A search was made for the share of Mg replaced by Pb that brought the volume per atom of CaMgGe (half-Heusler) to 29.7 Å³, within 0.2 Å³, using calculations with PBE in VASP. No settings other than 0, 25, 50, 75 and 100 % could be used for the runs.

The search began at 100 %, where the result was 31.0 Å³.
Because the opening run sat at an extreme of the range and its result exceeded the target, the search continued from the one side left open. Setting 50 % was tried next and yielded 28.5 Å³.
From a linear estimate based on the last two runs, the target was expected at about 74 %. The next run, at 75 %, gave 29.7 Å³.
As this was within the tolerance, the search stopped at that point.